### Finding the biaxial strain in the (0001) plane that gives Ti2BrN (P-6m2) a set maximum zone-centre phonon frequency without LO shift

The aim is to find the biaxial strain in the (0001) plane that gives Ti2BrN (P-6m2) a maximum zone-centre phonon frequency without LO shift of 424.8 cm⁻¹, to within 3.0 cm⁻¹. We run calculations with PBEsol in the unnamed code to find it. Only the following settings are possible for the runs: -2, -1, 0, +1 and +2 %.

The first result, at +1 %, is 429.4 cm⁻¹. This is too high. One run does not show which way to go. So we make a second run at +2 %. It gives 416.7 cm⁻¹. Between +1 % and +2 % there is no other setting. The target of 424.8 cm⁻¹ lies between their results, but neither is within the tolerance. The closest is +1 %, with 429.4 cm⁻¹. A linear estimate gives about +1.4 %.